Among 10 crystals that contain sulfur, the aim was a maximum zone-centre phonon frequency without LO shift of 436.5 cm⁻¹ to within 5.0 cm⁻¹. Each candidate was calculated in turn with PET-OMat-S+D3(BJ) in UPET 0.3.1.

Values of volume per atom for all candidates were already available from earlier calculations:

| candidate | structure | volume per atom (Å³) |
|---|---|---|
| InSbS | C2/m | 28.065 |
| La2SO2 | P-3m1 | 19.407 |
| GaInS3 | Cmc2_1 | 22.184 |
| In4TeSeS2 | P3m1 | 29.005 |
| InS | C2/m | 22.444 |
| GaIn3Se3S | Pm | 27.295 |
| Sn3SeS5 | Cm | 23.411 |
| Mo2Se3S | P3m1 | 19.137 |
| Hg6TeS5 | P31m | 27.360 |
| MgZn4Se4S | R3m | 22.607 |

Earlier results for crystals that contain sulfur showed that those with a larger volume per atom mostly had a lower maximum zone-centre phonon frequency without LO shift, and this guided the choice.

1. The first candidate was GaInS3, with a maximum zone-centre phonon frequency without LO shift of 377.1 cm⁻¹.
2. Too low: the next choice was Mo2Se3S, whose volume per atom was smaller at 19.137 Å³. The result was 435.9 cm⁻¹.

This was the crystal the search had been looking for, found after two runs.